**Finding the pressure for a target volume per atom in In2CuSn (C2/m)**

Target: a volume per atom of 21.115 Å³ ± 0.030 Å³ for In2CuSn (C2/m), by adjusting the pressure. Calculations: PBEsol, GPAW 26.7.0. Runs are only possible at the settings 0, 0.5, 1, 1.5 and 2 GPa.

The search begins at 1 GPa, with a result of 21.427 Å³.

The value so far is too high. Since pressure lowers the volume per atom, the next setting is 1.5 GPa, which gives 21.266 Å³.

A straight line through the last two runs reaches the target at about 1.97 GPa. The nearest available setting is 2 GPa, which gives 21.111 Å³.

That meets the target of 21.115 Å³: at 2 GPa, the result is 21.111 Å³, after three runs.